This search looks for a crystal with a bulk modulus of 78.43 GPa, within 5.00 GPa, among 11 crystals of space group P-4m2. Each candidate is calculated separately with PBE as implemented in GPAW 26.7.0.

Earlier calculations give the following values of volume per atom for the candidates.

| candidate | volume per atom (Å³) |
|---|---|
| GaAlP2 | 21.1 |
| NbSiC2 | 12.5 |
| Mg2SeS | 24.9 |
| LiInTe2 | 33.7 |
| Ga4BiSb3 | 30.8 |
| GaAlAs2 | 23.8 |
| GaAlSb2 | 30.0 |
| In2PN | 20.7 |
| HgCdSe2 | 30.2 |
| AlInP2 | 23.4 |
| ZrHfO4 | 11.4 |

Earlier results show that for crystals of space group P-4m2 the bulk modulus is mostly lower when the volume per atom is larger. The choice of candidates follows this trend.

Starting with NbSiC2, the calculated bulk modulus is 186.57 GPa.

The result is too high. The next candidate therefore has a larger volume per atom: Mg2SeS, at 24.9 Å³, which gives 50.30 GPa.

Joining the two latest results by a straight line gives a volume per atom of roughly 22.3 Å³ for the target. Among those left, AlInP2, with 23.4 Å³, lies nearest. Its result is 71.40 GPa.

This is below the target, so a crystal with a smaller volume per atom is taken next: GaAlP2, with a volume per atom of 21.1 Å³. It gives 81.04 GPa.

This lies within the tolerance, which identifies this crystal as the one sought.